Given 8 crystals with the fluorite structure, we look for one whose minimum direct gap equals 6.834 eV within 0.200 eV, calculating candidates one by one with HSE06@PBE in GPAW 26.7.0. Structural relaxation was carried out separately, with PBE, prior to these calculations.

The candidates and their known mean atomic masses:

```
candidate  mean atomic mass (u)
MgF2                         21
BeF2                         16
SrBr2                        82
BaI2                        130
BaCl2                        69
SrI2                        114
SrCl2                        53
SrF2                         42
```

Earlier results for crystals with the fluorite structure show that those with a higher mean atomic mass mostly have a smaller minimum direct gap. This guides the choice of the next candidate.

For SrBr2, the first candidate, the calculation gives 5.634 eV.

The result falls short of the target. We therefore choose SrCl2, whose mean atomic mass is lower (53 u), and obtain 6.813 eV.

The result for SrCl2, 6.813 eV, satisfies the condition. The search ends after two runs.